### The electron mean free path at 300 K of Ga3Pt2 (P-3m1) as a function of the biaxial strain in the (0001) plane

The aim of this part is to find the biaxial strain in the (0001) plane at which the electron mean free path at 300 K of Ga3Pt2 (P-3m1) reaches 11.81 nm, to within 0.07 nm, using PBEsol calculations in the unnamed code. Only the settings -0.75, 0, +0.75 and +1.5 % were available for the runs.

The search begins at 0 %, where the result is 11.68 nm. The result is below the target, but with only one run it is not clear in which direction to change the setting, so I ran a second calculation at −0.75 %, giving 12.05 nm. Neither −0.75 % nor 0 % meets the tolerance, although the target of 11.81 nm lies between their results and the two settings are neighbours. The closest result is 11.68 nm, from 0 %. Drawing a straight line between both results gives about −0.26 % for the target.